Among 12 crystals of space group Pmc2_1, we seek one whose band gap is 3.0 eV, to within 0.1 eV. Runs in VASP with HSE06 give the band gap candidate by candidate. A prior relaxation with PBEsol supplies the structures used here.

The following list shows the mean atomic mass, known for all candidates.

| candidate | mean atomic mass (u) |
|---|---|
| LiTeH | 45.2 |
| GaAlAs2 | 61.6 |
| LiHS | 13.3 |
| Zn2SeS | 60.4 |
| LaNbO4 | 49.3 |
| GaAlP2 | 39.7 |
| AlBN2 | 16.5 |
| WSnO5 | 54.6 |
| GaAlN2 | 31.2 |
| HfTiO4 | 48.4 |
| ZrTiO4 | 33.8 |
| Cs2HgTeS | 125.2 |

For crystals of space group Pmc2_1, earlier results link a higher mean atomic mass to a smaller band gap in most cases. The search uses this to pick candidates.

1. The search begins with GaAlAs2, whose band gap is 1.8 eV.
2. The result stays under the target. The next candidate, ZrTiO4, has a lower mean atomic mass (33.8 u) and gives 4.3 eV.
3. A straight line through the last two results puts the target at a mean atomic mass of about 48.3 u. Of the remaining candidates, HfTiO4 comes closest (48.4 u) and gives 4.3 eV.
4. The value is too high. Next comes Zn2SeS, with a higher mean atomic mass of 60.4 u, and it gives 3.0 eV.

The value falls within the tolerance, which makes this the crystal the search looks for.